## A search of crystals of space group I4/mmm for a specified maximum atomic spin moment

Which of 11 crystals of space group I4/mmm has a maximum atomic spin moment of 2.6 μB, within 0.1 μB? We calculated the maximum atomic spin moment with PBE+U in VASP 6.6.1, one candidate at a time.

For each candidate, the volume per atom is already available from earlier calculations and is given in the table below.

| candidate | volume per atom (Å³) |
|---|---|
| La4Co2NiO10 | 12.2 |
| Ba2ZrVO6 | 13.9 |
| K3Fe2F7 | 15.9 |
| Rb2KMn2F7 | 17.3 |
| VCr3F12 | 14.8 |
| NiPb2AsO6 | 12.1 |
| SrCo2F8 | 22.8 |
| BaLa2Ni2O7 | 13.2 |
| CdCo6O8 | 13.7 |
| Sr2FeSb2O6 | 15.1 |
| Ca3Fe2O6 | 12.8 |

The choice of candidates was guided by earlier results for crystals of space group I4/mmm, in which a larger volume per atom mostly goes with a larger maximum atomic spin moment.

The calculation for SrCo2F8, taken first, gives 3.2 μB. As the result exceeds the target, we turned to a crystal with a smaller volume per atom, namely Rb2KMn2F7 (17.3 Å³), which yields 4.7 μB. The outcome for Rb2KMn2F7 does not follow the rule of thumb, suggesting that the volume per atom accounts for only part of the variation. Since the result is too high, NiPb2AsO6, whose volume per atom is smaller at 12.1 Å³, was calculated next, giving 1.8 μB. A straight line through the two most recent results meets the target at a volume per atom near 13.5 Å³. The nearest remaining candidate, CdCo6O8 with 13.7 Å³, gives 2.6 μB. This agrees with the target of 2.6 μB within the tolerance, so this crystal is the one sought, identified after four runs.